You wanted to know what biaxial strain in the (001) plane brings the band gap of CaCl2 (fluorite) to 4.700 eV, give or take 0.008 eV. I ran PBEsol calculations in Quantum ESPRESSO to find out. Bear in mind that the only settings available for runs are 0, +1, +2 and +3 %.

At +2 %, the starting point, the result was 4.599 eV. This falls short of the target. With only one point it is unclear in which direction to move, so the next run was at +3 %, which gave 4.544 eV. A linear estimate from the last two points puts the target at roughly +0.2 %, so the next run was at 0 %, the closest available setting, giving 4.704 eV. This meets the target of 4.700 eV. The answer is therefore 0 %, with 4.704 eV, found in three runs.